Aim: find the share of N replaced by S at which TiN (rock salt) has a lattice parameter a of 4.426 Å (tolerance 0.009 Å). Method: PET-MAD-S 1.6, run in UPET. Only 0, 6.25, 12.5 and 25 % can be run, and nothing else is available.

The first calculation, at 12.5 %, comes out at 4.336 Å. The value is too low, but a single run gives no direction. Tried 0 % next and got 4.241 Å. Drawing a straight line through the last two points puts the target near 24.3 %. The closest setting on offer is 25 %. Result: 4.427 Å. Inside the tolerance, so search finished. Total: three runs.